### Finding a crystal with a set minimum direct gap among crystals that contain antimony

The task is to find which of 10 crystals that contain antimony has a minimum direct gap of 0.5 eV, within 0.1 eV. The minimum direct gap is calculated for one candidate at a time, with mBJ in VASP 6.6.1. These calculations start from structures relaxed with PBEsol.

The mean atomic mass is known for all candidates. The table lists it.

```
candidate         mean atomic mass (u)
Al3InSb4 (Amm2)                  85.35
ZnSnSb2 (I-42d)                 106.90
PbSb2O6 (P-31m)                  60.75
Al2SbAs (Cm)                     62.66
B2SbAs (R3m)                     54.58
NaSbS2 (R-3m)                    52.22
Sr3SbN (Pm-3m)                   79.73
Na2Sb2TeSe3 (Pm)                 81.75
Al3GaSb4 (Amm2)                  79.71
Ag3SbO3 (R3c)                    70.48
```

The choice of candidates is guided by earlier results. For crystals that contain antimony, those with a higher mean atomic mass mostly have a smaller minimum direct gap. Ag3SbO3 is calculated first. It gives 2.7 eV. This is above the target. The next crystal is ZnSnSb2, whose mean atomic mass of 106.90 u is higher. It gives 0.5 eV. The target of 0.5 eV is reached within the tolerance. This crystal is the answer, found after two runs.